Goal: a density of 4.113 g/cm³ (within 0.006 g/cm³) for ZnGeP2 (I-42d), to be reached by adjusting the biaxial strain in the (110) plane. All runs used r2SCAN in the unnamed plane-wave code. Runs were possible only at -1, -0.5, 0, +0.5 and +1 %.

Run 1 was made at 0 % and gave 4.172 g/cm³. Result too high. Because stretching a crystal usually lowers its density, the search moved to +0.5 %, which returned 4.141 g/cm³. The last two results, joined by a straight line, put the target near +0.95 %. The next run was at +1 %, the closest available, and gave 4.110 g/cm³. The result lay within the tolerance, so the search stopped there.